Setting the in-plane stress of VMoSe3S (P3m1) by means of the biaxial strain in the (0001) plane

To find the biaxial strain in the (0001) plane that gives VMoSe3S (P3m1) an in-plane stress of -2.2 GPa within 0.4 GPa, I ran a series of PBE+D3(BJ) calculations with VASP 6.6.1. Only a fixed set of settings could be run, namely -2, -1, +1 and +2 %.

The first run, at +2 %, gave 3.9 GPa. It is known that more stretching needs more tensile stress. Because the current value was too high, this pointed to +1 % as the next setting, and the run there gave 2.0 GPa. A linear estimate from the last two results puts the target near -1.2 %. I used the closest available setting, -1 %, which gave -2.2 GPa. With this value inside the tolerance, I ended the search, having made three runs.